### Searching crystals of space group Pm that contain sulfur for a target minimum direct gap

Search among 11 crystals of space group Pm that contain sulfur for a minimum direct gap of 2.33 eV within 0.06 eV, calculating one candidate at a time with r2SCAN in GPAW. Before these runs, each structure was relaxed with PBEsol.

The candidates, with mean atomic mass as already known:

<table>
<tr><th>candidate</th><th>mean atomic mass (u)</th></tr>
<tr><td>GeSnS2</td><td>64</td></tr>
<tr><td>Cd4SeS3</td><td>78</td></tr>
<tr><td>Cd2Hg2Te3S</td><td>130</td></tr>
<tr><td>In4SeS3</td><td>79</td></tr>
<tr><td>Cd4Se3S</td><td>90</td></tr>
<tr><td>Zn4Se3S</td><td>66</td></tr>
<tr><td>Mg4Se3S</td><td>46</td></tr>
<tr><td>Al2GaInS6</td><td>43</td></tr>
<tr><td>Ga4SeS3</td><td>57</td></tr>
<tr><td>Zn4SeS3</td><td>55</td></tr>
<tr><td>Al4SeS3</td><td>35</td></tr>
</table>

The choice is guided by earlier results for crystals of space group Pm that contain sulfur: where the mean atomic mass is higher, the minimum direct gap is mostly smaller.

Start with Zn4Se3S. Its minimum direct gap is 2.08 eV. The value lies below the target, and a candidate with a lower mean atomic mass is taken: Ga4SeS3 (57 u), which gives 2.37 eV. That meets the target. The search ends with this crystal after two runs.